To determine the shear strain between [1-100] and [11-20] that gives BN (wurtzite) a mean nearest-neighbour distance of 1.566 Å (within 0.001 Å), I performed calculations with optPBE-vdW in VASP. Calculations are available only at the following settings: 0, +1.12, +2.25 and +3.38 %.

The run at 0 %, with which I began, gives 1.571 Å.

I began at one end of the range of settings, and the result there was too high. All remaining candidates lie on the opposite side, so the second run uses +1.12 %. It gives 1.566 Å. The result falls within the tolerance, and two runs were enough to reach it.